This search looks for the biaxial strain in the (0001) plane at which the basal-plane product of resistivity and mean free path of TiB2 (P6/mmm) equals 20.019 ×10⁻¹⁶ Ω m², with a tolerance of 0.040 ×10⁻¹⁶ Ω m². The calculations are done with r2SCAN in the unnamed plane-wave code. Calculations are available only at -4.5, -3, -1.5 and 0 %.

Starting at −3 %, the calculation returns 20.607 ×10⁻¹⁶ Ω m². Since the value is too high and one run cannot indicate the direction, 0 % is tried next and gives 19.992 ×10⁻¹⁶ Ω m². This meets the tolerance. The search is complete.